# Finding a crystal with a given electron affinity among films that contain gallium

The goal is an electron affinity of 4.02 eV, within 0.04 eV. The candidates are 12 films that contain gallium. We compute them one by one using PBE in CP2K. The atoms were not relaxed in these runs. That step had been done before, with PBEsol.

First, the known values. Earlier calculations give each candidate's band gap, as listed here.

```
candidate           crystal structure    film  band gap (eV)
InGaZnO4(11-20)                   R3m   5.0 Å           1.15
Ga3SbAs2(11-20)                  P3m1   8.2 Å           0.83
GaInAs2(11-20)                    R3m   6.2 Å           0.33
AlGaIn3As5(010)                    Cm   4.2 Å           1.64
GaIn4SbAs4(11-20)                 R3m   4.3 Å           1.42
GaIn3As2P2(010)                    Cm   4.2 Å           1.69
Al2GaAs2P(100)                   Imm2   5.9 Å           0.27
AlGaInN3(010)                      Cm   4.9 Å           0.85
Al3Ga2As3P2(11-20)                R3m   4.0 Å           1.88
Ga2InAs2P(100)                  I-4m2   8.1 Å           0.90
Ga2SbAs(11-20)                    R3m  10.4 Å           0.61
GaInSbAs(11-20)                   R3m   6.5 Å           0.21
```

We can lean on earlier results for films that contain gallium. In those, the electron affinity is mostly smaller where the band gap is larger. So we pick candidates with that in mind. First up is GaInAs2(11-20), which gives 4.49 eV. The value is above the target. Next comes a crystal with a larger band gap: Ga2InAs2P(100), at 0.90 eV. Its result is 4.01 eV. This is close enough to 4.02 eV. So this crystal is the one we wanted.